At which pressure does the minimum direct gap of KNa2CuO2 (I4mm) reach 2.322 eV, within 0.002 eV? We answer this with calculations using LDA in GPAW. One practical point before we go on: calculations can be done only at 0, 4, 8 and 12 GPa.

The first run, at 0 GPa, gives 2.035 eV. Here is what we know so far: the first run used the end of the range, and its value is too low. The remaining settings all lie on one side of it. Trying 8 GPa next, we get 2.316 eV. Since the last step helped but fell short, the next run goes further, to 12 GPa. It gives 2.322 eV. This falls within the tolerance, so the search is finished.